At what biaxial strain in the (001) plane does Cd2TeSe (P-4m2) have a maximum zone-centre phonon frequency without LO shift of 158.6 cm⁻¹, within 0.4 cm⁻¹? This is determined by calculation, using PBE in VASP. Only the settings -4.5, -3, -1.5 and 0 % are available for calculation.

Starting at 0 %, the value obtained is 155.2 cm⁻¹. The initial run was made at a limit of the range, and its value is below the target. With only one side left to explore, the next run is -1.5 %. The result is 157.0 cm⁻¹. On a linear estimate the target lies at roughly -2.8 %, so the next run was at -3 %. It gives 158.8 cm⁻¹. This meets the target of 158.6 cm⁻¹ within tolerance. The search is complete after three runs.